This search goes through 9 crystals of space group P3m1 that contain iodine to find one with a Fermi velocity of 2.4 ×10⁵ m/s, within 0.2 ×10⁵ m/s. Candidates are calculated one by one with PBEsol, using GPAW 26.7.0. The table below lists the mean atomic mass of each candidate, which is already known.

```
candidate,mean atomic mass (u)
Zn2AsI,83.15
Hg2SbI,162.46
Co2IN,64.69
FeNiSbI,90.80
Cd2AsI,106.66
Mn2PI,66.94
Hg2AsI,150.75
Hg2BiI,184.26
CoNiSbI,91.57
```

The choice is guided by earlier results for crystals of space group P3m1 that contain iodine. In these, the crystals with a higher mean atomic mass mostly also have a higher Fermi velocity.

Starting with Cd2AsI, we obtain 4.4 ×10⁵ m/s. The result is above the target. The next choice is a crystal with a lower mean atomic mass: Co2IN, at 64.69 u. It gives 1.9 ×10⁵ m/s. From the last two results, a straight line points to a mean atomic mass near 73.08 u. Mn2PI is nearest among those left, with 66.94 u, and gives 2.3 ×10⁵ m/s. The result lies within the tolerance around the target, which makes this crystal the answer to the search.